At which strain along [001] under uniaxial stress does the uniaxial stress of HfSeS (P2/m) come to -1.3 GPa, within 0.1 GPa? This is found out here by a series of calculations with PBE+D3(BJ), carried out in VASP 6.6.1. The choice of settings is limited, since a run can be set up only at -1, -0.5, +0.5 and +1 %.

At +1 %, the first run gives 1.2 GPa. So far the result is too high. It is known that more stretching needs more tensile stress. Accordingly, -0.5 % is tried next, and -0.6 GPa is obtained. A straight line through the last two runs reaches the target at about -1.08 %. The nearest setting available is -1 %, where -1.3 GPa is obtained. The difference from the target, -1.3 GPa, is now within the tolerance, so the search can be ended.

In the following table, the runs are shown in the sequence in which they were made.

```
strain (%)  uniaxial stress (GPa)
1                             1.2
-0.5                         -0.6
-1                           -1.3
```